## Target volume per atom for BaTiO3 (cubic perovskite): search over biaxial strain in the (111) plane

Calculations with rigid-ion Morse in LAMMPS 22 Jul 2025 are used to determine the biaxial strain in the (111) plane at which the volume per atom of BaTiO3 (cubic perovskite) equals 12.625 Å³, within 0.030 Å³. Calculations are available only at the following settings: -3, -2, -1 and 0 %.

The first run, at 0 %, gives 12.825 Å³.

It is known that stretching a crystal usually gives it more volume. As the value was too high, the search moved to -2 %, and the result was 12.431 Å³.

The linear estimate from the last two runs is about -1.0 %. The run is made at -1 %, the nearest available setting, and gives 12.627 Å³.

The deviation from the target is within the tolerance. The search therefore ends.

The runs described above are given in the table below in chronological order.

```
strain (%)  volume per atom (Å³)
0                         12.825
-2                        12.431
-1                        12.627
```